Here the search runs over crystals, not settings: 11 films with (11-20) faces that contain tin, each calculated in turn with PBE in VASP, until one has an electron affinity of 3.78 eV within 0.04 eV. Earlier calculations give the band gap of each candidate:

```
candidate          crystal structure             film  band gap (eV)
SiGe3Sn2(11-20)                 P3m1  8.5 Å, H-capped            0.8
SnPbO2(11-20)                    R3m            3.8 Å            2.1
MgSnN2(11-20)                   P3m1            8.6 Å            0.2
Si3SnC4(11-20)                  P3m1            6.4 Å            0.8
SnPb4Se3S2(11-20)               R-3m            6.5 Å            0.2
Si3Sn(11-20)                     R3m  8.1 Å, H-capped            1.2
Si4Ge2SnC3(11-20)                R3m            3.5 Å            0.6
GeSn(11-20)                     R-3m  6.6 Å, H-capped            0.7
SnPb4Se5(11-20)                 R-3m            8.7 Å            0.9
Ge2SnTe2Se(11-20)               P3m1            6.3 Å            0.6
Ge3Sn(11-20)                     R3m  6.4 Å, H-capped            0.9
```

Earlier results for films with (11-20) faces that contain tin show that those with a larger band gap mostly have a smaller electron affinity. We use this to guide the choice. First comes Si4Ge2SnC3(11-20): 4.04 eV. Since the value is too high, the next candidate has a larger band gap: SiGe3Sn2(11-20) with 0.8 eV, giving 3.77 eV. SiGe3Sn2(11-20) gives 3.77 eV, close enough to 3.78 eV, so the search ends here after two runs.